## Choosing the biaxial strain in the (001) plane that gives Ge3P2N2 (Pm) a wanted density

This search concerns Ge3P2N2 (Pm) and its density. The target is 4.417 g/cm³, with a tolerance of 0.009 g/cm³. The setting to vary is the biaxial strain in the (001) plane, and the runs use PBE in VASP. We can run calculations at the following settings only: -2, -1, 0, +1 and +2 %.

A first calculation at 0 % yields 4.437 g/cm³. At this point the value is too high. The relevant fact is that stretching a crystal usually lowers its density. This points to +1 % as the next setting. The run gives 4.392 g/cm³. The settings 0 % and +1 % are neighbours. The target of 4.417 g/cm³ lies between their results. Neither result is within the tolerance. The closer one comes from 0 %, with 4.437 g/cm³. A straight line between the two results reaches the target at about +0.4 %.